Finding the biaxial strain in the (0001) plane that gives HfSiC2 (R3m) the wanted in-plane stress

For HfSiC2 (R3m), the in-plane stress should come to −9.122 GPa, within 0.800 GPa, and the task is to find the biaxial strain in the (0001) plane that does this. Calculations are made with SCAN in GPAW 26.7.0. Runs are possible only at the following settings: -2.4, -1.2, +1.2 and +2.4 %.

Starting at −1.2 %, the calculation gives −4.336 GPa. So far the result is too high. It is known that more stretching needs more tensile stress. That points to −2.4 % as the next setting, and it gives −9.233 GPa. This lies within the tolerance of the target, so the search ends here.